**Finding the shear strain between [001] and [010] at which Fe2CoNiB4 (Pm) reaches a wanted mean nearest-neighbour distance**

Problem: at which shear strain between [001] and [010] does the mean nearest-neighbour distance of Fe2CoNiB4 (Pm) reach 1.9357 Å, within 0.0020 Å? I answer this with MACE-MPA-0 calculations in MACE 0.3.16. Runs are only possible at 0, +1.8, +3.6 and +5.4 %.

At 0 % I obtain 1.9549 Å. Starting from the extreme setting gave a value that is too high, so I move inward to +3.6 %. The result is 1.9415 Å. From the last two points, a straight line gives roughly +5.2 %. The closest setting I can use is +5.4 %, and it gives 1.9325 Å. Between the neighbouring settings +3.6 % and +5.4 % the result passes the target of 1.9357 Å, but neither comes close enough. The nearest is +5.4 % at 1.9325 Å. Interpolating linearly, I estimate the target would be reached at about +4.8 %.